We search for the pressure that brings the mean nearest-neighbour distance of AlCuO2 (R-3m) to 1.839 Å. The tolerance is 0.001 Å. All runs use rigid-ion Morse in LAMMPS. The settings available for runs are 0, 2, 4, 6 and 8 GPa, and no others.

At 0 GPa, the first run yields 1.859 Å. The current value is too high. The next setting follows from physics, because pressure usually brings the atoms closer together. We choose 2 GPa. It yields 1.853 Å.

The last two runs, joined by a straight line, hit the target near 6.7 GPa. The closest available setting is 6 GPa, which gives 1.844 Å. A straight line through the last two runs reaches the target at about 8.2 GPa. The nearest available setting is 8 GPa. It gives 1.839 Å. The result lies within the tolerance. No further runs are needed.